# Finding the pressure that gives Si2N2O (Cmc2_1) the wanted minimum direct gap

This section looks for the pressure that brings the minimum direct gap of Si2N2O (Cmc2_1) to 6.20 eV within 0.02 eV. Each run is a revPBE+D3 calculation in SIESTA. Before running these calculations, we relaxed all structures with PBEsol. Calculations are limited to this set: 0, 5, 10 and 20 GPa.

The first run, at 0 GPa, gives 5.35 eV. The first run used the setting at one end of the range, and its result was too low. That leaves only the settings on one side, so the next run uses 10 GPa, which gives 6.13 eV. We moved in the right direction but are not there yet. The next run, further on at 20 GPa, gives 6.19 eV. This value is close enough to the target, and we stop after three runs.

All runs from this page are collected below, in the order in which they were done.

\begin{tabular}{lr}
\hline
pressure (GPa) & minimum direct gap (eV) \\
\hline
0 & 5.35 \\
10 & 6.13 \\
20 & 6.19 \\
\hline
\end{tabular}